We wanted to find the thickness of a hydrogen-capped film with (11-20) faces at which Si (P6_3/mmc) had an electron affinity of 3.239 eV, give or take 0.040 eV. For that we ran PW91 in SIESTA 5.4.2. All the crystal structures had been relaxed beforehand with PBEsol, and those were the structures the calculations used. Only the settings 3.8, 5.7, 7.7 and 9.6 Å are admissible for the calculations.

To begin with we ran at 5.7 Å, and the result was 3.051 eV. The value was below the target, but a single point did not show the direction, so we tried 9.6 Å next and got 3.463 eV.

With the target caught between the runs at 5.7 Å and 9.6 Å, the next step was 7.7 Å, between them. The result was 3.261 eV. This result was close enough to the target of 3.239 eV, and the search ended after three runs.